Using SIESTA 5.4.2 and PBE, the Fermi velocity is calculated for candidates from a set of 10 crystals of space group P-3m1 that contain carbon, one at a time, until a value within 0.070 ×10⁵ m/s of 3.077 ×10⁵ m/s is found. The mean nearest-neighbour distance of each candidate, known from earlier calculations, is listed below.

```
candidate	mean nearest-neighbour distance (Å)
TaMoC2	2.24
Zr2CN	2.33
TiMoC2	2.21
CrMoC2	2.10
VMoC2	2.15
Ti2CN	2.15
Hf2CN	2.30
HfMoC2	2.27
TaWC2	2.23
TaNbC2	2.24
```

Among crystals of space group P-3m1 that contain carbon, a larger mean nearest-neighbour distance has mostly gone with a higher Fermi velocity in earlier results. The next candidate is chosen on this basis.

The search begins with CrMoC2, which gives 2.942 ×10⁵ m/s. Below target. Selecting a larger mean nearest-neighbour distance: VMoC2, mean nearest-neighbour distance 2.15 Å, result 2.984 ×10⁵ m/s. A straight line through the last two results puts the target at a mean nearest-neighbour distance of about 2.26 Å. Of the remaining candidates, HfMoC2 (2.27 Å) comes nearest. It gives 3.317 ×10⁵ m/s. Above target. Selecting a smaller mean nearest-neighbour distance: TaMoC2, mean nearest-neighbour distance 2.24 Å, result 3.848 ×10⁵ m/s. The outcome for TaMoC2 does not follow the rule of thumb, so mean nearest-neighbour distance cannot be the only relevant quantity. The search continues with the remaining candidates. To lower the result, TiMoC2 is chosen, whose mean nearest-neighbour distance is smaller (2.21 Å). Its value is 3.070 ×10⁵ m/s. The result agrees with the target of 3.077 ×10⁵ m/s within the tolerance. This crystal is therefore the one sought, found after five runs.